The biaxial strain in the (001) plane needed for a chosen band gap in LiCl (rock salt)

Target: a band gap of 6.47 eV for LiCl (rock salt), with a tolerance of 0.01 eV. We vary the biaxial strain in the (001) plane and calculate each case with PBE+D3(BJ) in GPAW. Only -2, -1, 0, +1 and +2 % are possible settings for a run here.

The first run, at 0 %, gives 6.66 eV. Too high, and with a single point the direction is unclear. A second run at +2 % gives 6.47 eV. That is within the tolerance, so the search stops here.